Which of 13 crystals of space group I-4m2 has a minimum direct gap of 0.72 eV, within 0.10 eV? The minimum direct gap is calculated with r2SCAN in GPAW, one candidate at a time. Before these calculations, all structures had been relaxed with PBEsol. For each candidate, the mean atomic mass is known in advance:

| candidate | mean atomic mass (u) |
|---|---|
| Al3Sb2P | 59.2 |
| BaLiGaP2 | 55.2 |
| Sc2GeS4 | 41.5 |
| Al2InN3 | 35.1 |
| Al2GaN3 | 27.6 |
| Al3AsP2 | 36.3 |
| Al2GaP3 | 36.1 |
| LaTaGe2O8 | 49.4 |
| Al2InP3 | 43.6 |
| LaNbSi2O8 | 34.7 |
| TiGeO4 | 30.7 |
| ZrGeO4 | 38.0 |
| SiGe5 | 65.2 |

Earlier data on crystals of space group I-4m2 show that the minimum direct gap is mostly smaller where the mean atomic mass is higher. This holds for crystals of space group I-4m2 and directs the search.

First, Sc2GeS4 is calculated: 1.31 eV. Too high, so the search moves to a higher mean atomic mass. LaTaGe2O8, with 49.4 u, gives 3.72 eV. Contrary to the rule, LaTaGe2O8 leads away from the target. The mean atomic mass alone does not decide the outcome, and the search continues. Since the value is above the target, SiGe5 is chosen for its higher mean atomic mass of 65.2 u. Its result is 0.75 eV. SiGe5 yields 0.75 eV and ends the search after three runs.